The mean nearest-neighbour distance is to be 2.504 Å, within 0.020 Å, for one of 12 crystals of four elements. Candidates are calculated singly with PBEsol, using Quantum ESPRESSO 7.5. Known values of mean atomic mass for the candidates:

```
candidate,structure,mean atomic mass (u)
Al2GaP2N,I-4m2,33.3
Ga4TeSeS2,Pm,68.7
Li2CrCoO4,C2/m,23.6
Ca6SeSO4,P-3m1,34.6
K2YAgBr6,Fm-3m,75.4
Ga2InSb2P,P3m1,88.1
Cu3TeS3Cl,R3m,56.2
Ba3ZrTi2O9,P-3m1,49.5
MgCr4CdSe8,F-43m,69.7
LiGeBSe4,I-4,58.0
Cs2InCoF6,Fm-3m,55.4
TiVCrN3,P-3m1,32.1
```

In earlier results for crystals of four elements, the mean atomic mass and mean nearest-neighbour distance mostly rise together, a higher mean atomic mass going with a larger mean nearest-neighbour distance. This shapes the choice.

We begin with LiGeBSe4, which gives 2.174 Å. The value is too low. Moving to a higher mean atomic mass, Ga2InSb2P (88.1 u) gives 2.529 Å. Above target, so the next candidate has a lower mean atomic mass. This is K2YAgBr6, at 75.4 u, giving 2.977 Å. Contrary to the rule of thumb, K2YAgBr6 took the result further from the target. The mean atomic mass alone does not decide the matter, and we go on. Since the value exceeds the target, we choose a lower mean atomic mass: Ga4TeSeS2 (68.7 u), which gives 2.377 Å. A straight line through the last two results puts the target at a mean atomic mass of about 70.1 u. Of those left, MgCr4CdSe8 is nearest (69.7 u) and gives 2.524 Å. Result: MgCr4CdSe8 gives 2.524 Å, which meets the target. Five runs were needed in all.